## Biaxial strain in the (0001) plane required for a target volume per atom in HfSn3Se8 (P-3m1)

HfSn3Se8 (P-3m1): the biaxial strain in the (0001) plane is sought at which the volume per atom equals 25.085 Å³ within 0.050 Å³. Runs use PET-OMat-S+D3(BJ) in UPET. Runs are available only at -3.6, -2.4, -1.2 and 0 %.

The first run, at -3.6 %, gives 24.415 Å³. The last result was too low. Given that stretching a crystal usually gives it more volume, -1.2 % is chosen next. It yields 25.115 Å³. This meets the target of 25.085 Å³ within tolerance, so no further runs are needed. Interpolating between the runs gives about -1.30 % for exactly 25.085 Å³.